This search asks which of 12 crystals that contain nitrogen has a band gap of 1.122 eV, within 0.100 eV. We calculate the band gap with BLYP in Quantum ESPRESSO 7.5, one candidate at a time. The calculations start from structures already relaxed with PBEsol. Each candidate comes with a known mean atomic mass, listed below.

```
candidate	mean atomic mass (u)
Hf2SiGe3N8 (Cm)	51.07
Zr2SN2 (P6_3/mmc)	48.50
NbMoN2 (P4/mmm)	54.22
Si3Ge3N8 (R3)	29.59
InAlN2 (P3m1)	42.45
TiSi2GeN4O2 (P1)	26.47
Ga3AlN4 (Pm)	36.52
TaNbN2 (Imm2)	75.47
HfTiN2 (P4/mmm)	63.59
Mn2FeC6N6 (P-31m)	21.46
MgGa2GeN4 (I-4)	36.55
YScN2 (P4/mmm)	40.47
```

Among crystals that contain nitrogen, a higher mean atomic mass mostly goes with a smaller band gap, according to earlier results. The search uses this to pick candidates. Zr2SN2 comes first and gives a band gap of 0.705 eV. Too low, so we choose InAlN2, whose mean atomic mass is lower at 42.45 u. Its result is 1.074 eV. That matches the target of 1.122 eV within the tolerance, and the search ends after two runs.